The question is which of 10 crystals of space group C2 reaches a band gap of 4.55 eV, within 0.20 eV. We answer it by calculating one candidate after the other with PW91 in SIESTA 5.4.2. Before these calculations, the structures were relaxed with a different method, PBEsol.

For every candidate the mean atomic mass is known beforehand, and we list it below.

| candidate | mean atomic mass (u) |
|---|---|
| Pb2P2S7 | 63.7 |
| Hf2GeO6 | 58.4 |
| Ga3SbAs2 | 80.1 |
| Mg2Cd2Te3Se | 91.9 |
| MnZnAl4Te8 | 89.2 |
| ZrSi2GeO8 | 29.0 |
| Si2GeO6 | 25.0 |
| Li2TaNbO6 | 38.4 |
| Al3Ga2Sb5 | 82.9 |
| Co3NiCu4 | 61.2 |

We let earlier results for crystals of space group C2 guide the choice. In those, a higher mean atomic mass mostly came with a smaller band gap. We begin with Hf2GeO6, for which the calculation gives 4.14 eV. Too low, then, and so the next candidate should have a lower mean atomic mass. We take Li2TaNbO6 (38.4 u) and find 3.74 eV. For Li2TaNbO6, the result went the wrong way despite the rule of thumb. Clearly the mean atomic mass does not decide everything, and the search goes on. Since we are below the target, we choose a crystal with a lower mean atomic mass. ZrSi2GeO8, at 29.0 u, gives 4.44 eV. This value is within the tolerance, so this crystal is the one we wanted.